Target: an elastic constant C12 of 222.3 GPa (within 7.0 GPa) among 10 crystals of space group Im-3m. Candidates are calculated one at a time with PBEsol using VASP.

The following values of formation energy come from earlier calculations on the candidates.

| candidate | formation energy (eV/atom) |
|---|---|
| Cs3RbBr4 | -1.87 |
| Al3InNi4 | -0.48 |
| Cs3RbCl4 | -1.98 |
| Cs3RbI4 | -1.68 |
| NbAu7 | 0.17 |
| K4Br3Cl | -1.83 |
| Mn3AlPt4 | -0.41 |
| Cs3RbF4 | -2.58 |
| Cs4ZnCl6 | -1.75 |
| Sc4Al3Ru | -0.50 |

In earlier results for crystals of space group Im-3m, those whose formation energy is higher mostly have a higher elastic constant C12. The selection follows this rule, restricted to crystals of space group Im-3m. Starting with Sc4Al3Ru, the calculated elastic constant C12 is 82.5 GPa. This is too low, so a crystal with a higher formation energy is next: Mn3AlPt4, with -0.41 eV/atom. It gives 220.3 GPa. This crystal is the one that was looked for. No further candidates are checked.